Crystals that contain tantalum: finding a match for a target formation energy

Goal: find, among 13 crystals that contain tantalum, a crystal with a formation energy of -0.74 eV/atom, within 0.10 eV/atom. We run PBEsol in SIESTA on one candidate at a time. Earlier calculations give us the mean nearest-neighbour distance for each candidate, listed here:

| candidate | structure | mean nearest-neighbour distance (Å) |
|---|---|---|
| Li3TaTe2Se2 | Cmm2 | 2.527 |
| Ca2LaTaO6 | C2/m | 2.099 |
| Hf6TaC7 | R-3m | 2.281 |
| TaNb2Al7Ni2 | Cm | 2.646 |
| TiTaSiGe | Pm | 2.532 |
| TaRh3 | Cu3Au type | 2.722 |
| Ta3AgPtW3 | Pmmm | 2.762 |
| TaNb3Sb4 | Pmm2 | 2.788 |
| Ta4NbC5 | C2/m | 2.213 |
| Sr2TaBiO6 | P4/mmm | 2.226 |
| TaW | CsCl type | 2.782 |
| Zr3TaSi3Ge | Pmm2 | 2.670 |
| Ta3Cu4 | I4/mmm | 2.580 |

So to pick the next candidate, we lean on what earlier results show for crystals that contain tantalum: those with a larger mean nearest-neighbour distance mostly have a higher formation energy. We begin with Ta3AgPtW3 and get a formation energy of 0.06 eV/atom. Since the result is above the target, we pick Ta3Cu4 with its smaller mean nearest-neighbour distance of 2.580 Å. That gives 0.07 eV/atom. So Ta3Cu4 took us further from the target, even though mean nearest-neighbour distance said otherwise. Mean nearest-neighbour distance is only a rough guide, and the search continues. Since the result is above the target, we pick Hf6TaC7 with its smaller mean nearest-neighbour distance of 2.281 Å. That gives -1.03 eV/atom. Too low. Next is Li3TaTe2Se2, whose mean nearest-neighbour distance is larger at 2.527 Å, and it gives -0.78 eV/atom. That's within the tolerance of the target, so we have found our crystal.